Which of 9 crystals of space group C2/m that contain oxygen has a transverse speed of sound of 1.38 km/s, within 0.07 km/s? The transverse speed of sound is calculated for one candidate at a time with SevenNet-0 in SevenNet. For each candidate, the mean nearest-neighbour distance is already known from previous calculations:

| candidate | mean nearest-neighbour distance (Å) |
|---|---|
| LaGdCu2O4 | 1.9607 |
| Rb2CuAuO2 | 2.2066 |
| Na2ZnSnO4 | 2.1945 |
| Ga2In2SiO8 | 1.8663 |
| LaScCu2O4 | 1.9360 |
| Ba2Cu3AgO4 | 2.0297 |
| ScTaO4 | 1.9510 |
| Cs2CuAuO2 | 2.2687 |
| La2LuAlO6 | 2.0568 |

Within crystals of space group C2/m that contain oxygen, earlier results link a larger mean nearest-neighbour distance to a lower transverse speed of sound in most cases. This points the search to the next candidate.

We begin with Ba2Cu3AgO4. Its transverse speed of sound comes out as 1.92 km/s.

Since the value exceeds the target, Na2ZnSnO4 follows, with a larger mean nearest-neighbour distance of 2.1945 Å. It yields 3.13 km/s.

Contrary to the expectation from its mean nearest-neighbour distance, Na2ZnSnO4 is further from the target. We continue with this in mind. Since the value exceeds the target, Cs2CuAuO2 follows, with a larger mean nearest-neighbour distance of 2.2687 Å. It yields 1.13 km/s.

The result is below the target. We turn to Rb2CuAuO2, whose mean nearest-neighbour distance is smaller at 2.2066 Å, and obtain 1.39 km/s.

That settles the search: this crystal is the one wanted.